For MoP (WC type), we look for the pressure that gives a basal-plane product of resistivity and mean free path of 12.37 ×10⁻¹⁶ Ω m² within 0.03 ×10⁻¹⁶ Ω m². Each run is a calculation with PBEsol in VASP. Only the settings 0, 4, 8 and 16 GPa can be used in the calculations.

We begin at 0 GPa and obtain 12.50 ×10⁻¹⁶ Ω m².
An initial value above the target, obtained at the limit of the range, left settings on only one side to try. Next was 8 GPa: 12.21 ×10⁻¹⁶ Ω m².
According to a straight line through the last two points, the target lies at roughly 3.6 GPa. At 4 GPa, the nearest available setting, the value is 12.37 ×10⁻¹⁶ Ω m².
Since this is within the tolerance, the search is complete.